Which of 9 crystals that contain selenium has a minimum direct gap of 1.31 eV, within 0.04 eV? We calculate the minimum direct gap one candidate at a time with PBE+D3(BJ) in the unnamed plane-wave code. Earlier work has given us the mean nearest-neighbour distance for all candidates, shown in the following table.

| candidate | structure | mean nearest-neighbour distance (Å) |
|---|---|---|
| W3Se2S4 | Cm | 2.433 |
| MoTeSe | P-6m2 | 2.624 |
| WMoSe4 | Pmmn | 2.529 |
| Mo3TeSeS4 | Cm | 2.444 |
| ZrPtSe4 | P2/c | 2.567 |
| W2Se3S | P-6m2 | 2.493 |
| Bi4SeS5 | Pm | 2.786 |
| Sb2TeSeS | P2/m | 2.797 |
| ZrPtSe2S2 | P2/m | 2.497 |

We let earlier results for crystals that contain selenium guide the choice. In those, the ones with a larger mean nearest-neighbour distance mostly have a smaller minimum direct gap.

The search begins with Sb2TeSeS, which gives 0.44 eV. Since the result is below the target, we pick a crystal with a smaller mean nearest-neighbour distance, namely WMoSe4 (2.529 Å). It gives 1.07 eV. That is too low, so the next candidate should have a smaller mean nearest-neighbour distance: Mo3TeSeS4, with 2.444 Å. It gives 1.34 eV. That meets the target of 1.31 eV, and this crystal is the one we were after.